Using EAM in LAMMPS, we look for the biaxial strain in the (0001) plane at which Al6Ni (R-3m) has a volume per atom of 14.6 Å³, give or take 0.1 Å³. The settings we can compute are limited to -3.6, -2.4, -1.2 and 0 %.

At 0 %, the first run gives 15.2 Å³.

So far the result is too high. We know that stretching a crystal usually gives it more volume, and that points the search toward -2.4 %. The run with -2.4 % gave 14.8 Å³.

Following a straight line through the last two runs, the target falls at about -3.6 %. So the next run is at -3.6 %, the nearest available setting, giving 14.6 Å³.

This meets the target of 14.6 Å³ within the tolerance, so no further runs are needed.